For In2Cu2Se3S (C2), I look for the share of Se replaced by Te at which the formation energy comes to -0.3827 eV/atom, within 0.0090 eV/atom, using PBE in GPAW 26.7.0. I can run the calculations at 0, 33.3, 66.7 and 100 % and at no other settings.

I start at 0 % and get -0.4577 eV/atom. A value below the target came from the very first run, which used an extreme setting. Only the settings on the opposite side are left, and 33.3 % is tried next, giving -0.4075 eV/atom.

Since the last step goes the right way without getting there, I try 66.7 %, further on, and get -0.3631 eV/atom. Although -0.3827 eV/atom falls between the results for the neighbouring settings 33.3 % and 66.7 %, neither of them comes within the tolerance, so the search ends without a match. Of the two, 66.7 % comes closest with -0.3631 eV/atom, and interpolating linearly between them puts the target near 52 %.